Which of 14 crystals of space group R3m has a maximum zone-centre phonon frequency without LO shift of 241 cm⁻¹, to within 20 cm⁻¹? The maximum zone-centre phonon frequency without LO shift is calculated for one candidate after another with MACE-MPA-0 in MACE 0.3.16.

From earlier calculations, bulk modulus is already known for each candidate:

```json
[
  {"candidate": "Si5Sn3", "bulk modulus (GPa)": 71},
  {"candidate": "Al7GaNi4", "bulk modulus (GPa)": 106},
  {"candidate": "Mg2Cu3O5", "bulk modulus (GPa)": 119},
  {"candidate": "Ti7TaC4", "bulk modulus (GPa)": 152},
  {"candidate": "In7As2P5", "bulk modulus (GPa)": 64},
  {"candidate": "Hg5Se2S3", "bulk modulus (GPa)": 44},
  {"candidate": "CdPbTeSe", "bulk modulus (GPa)": 38},
  {"candidate": "La2AgIrSb2", "bulk modulus (GPa)": 66},
  {"candidate": "ZrHfNO", "bulk modulus (GPa)": 219},
  {"candidate": "TaCo3CuW", "bulk modulus (GPa)": 230},
  {"candidate": "ZnAl3GaCdO8", "bulk modulus (GPa)": 169},
  {"candidate": "Ta2Co9Mo", "bulk modulus (GPa)": 232},
  {"candidate": "In5P3N2", "bulk modulus (GPa)": 77},
  {"candidate": "Ti7VC4", "bulk modulus (GPa)": 135}
]
```

For crystals of space group R3m, earlier results indicate that maximum zone-centre phonon frequency without LO shift is mostly higher where bulk modulus is higher. The search uses this to pick candidates.

The search begins with CdPbTeSe, which gives 118 cm⁻¹.

The value lies below the target. A candidate with a higher bulk modulus is needed. In5P3N2, at 77 GPa, gives 505 cm⁻¹.

Joining the last two results by a straight line gives a bulk modulus of about 50 GPa. Hg5Se2S3, with 44 GPa, is nearest among those left and yields 248 cm⁻¹.

After three runs, Hg5Se2S3 gives 248 cm⁻¹, which is close enough to 241 cm⁻¹.